At which biaxial strain in the (110) plane does ZnTe (zinc blende) reach a band gap of 1.008 eV, within 0.010 eV? Runs with WC in FLEUR answer this. Geometry came from a prior PBEsol relaxation. We can compute at 0, +0.5, +1 and +1.5 %, and at no setting in between.

The first calculation, at +0.5 %, returns 1.137 eV. Above target. One run does not show which way to go, so +1.5 % is tried next: 1.004 eV. Close enough to the target of 1.008 eV. Search finished. For exactly 1.008 eV, interpolation gives about +1.470 %.